At which pressure does the lattice parameter c of TiNb3N4 (R-3m) come to 30.554 Å, within 0.010 Å? This is determined below with PBE in VASP 6.6.1. The settings considered here are restricted to 0, 1.5, 3 and 6 GPa.

Starting at 1.5 GPa, the calculation gives 30.505 Å. It is known that pressure usually shortens the lattice parameters. With the current value too low, the calculation was therefore repeated at 0 GPa, which yielded 30.557 Å.

The result is therefore sufficiently close to the target of 30.554 Å, and no further runs were needed. Interpolated between the calculated points, exactly 30.554 Å would be obtained at approximately 0.09 GPa.